Which of 9 crystals that contain gallium has an elastic constant C33 of 187 GPa, within 3 GPa? The elastic constant C33 is calculated for one candidate at a time, with PBEsol in VASP 6.6.1. Earlier calculations give the formation energy for every candidate. These values are listed here.

```
candidate   structure  formation energy (eV/atom)
Al2GaIn3P6       P3m1                       −0.33
Zn4Ga2O7     P6_3/mmc                       −1.65
Li5GaTeN2      P4/mmm                       −0.51
GaP          wurtzite                       −0.40
GaInAs2           R3m                       −0.23
Ga4SbAs2P        P3m1                       −0.23
NbGaO4          I-4m2                       −2.38
Ga2SbP          P-4m2                       −0.19
Sc2GaInS6          R3                       −1.21
```

Guide for this search: among crystals that contain gallium, those with a higher formation energy mostly have a lower elastic constant C33. This comes from earlier results.

1. The search starts with Li5GaTeN2, which gives 151 GPa.
2. That is too low. Next comes a crystal with a lower formation energy: Sc2GaInS6, at −1.21 eV/atom. It gives 119 GPa.
3. Sc2GaInS6 went the wrong way. So the formation energy alone does not decide the result. The search continues. To bring the result up, NbGaO4 is calculated next, with a lower formation energy of −2.38 eV/atom. It gives 186 GPa.

Done. NbGaO4, with 186 GPa. Total: three runs.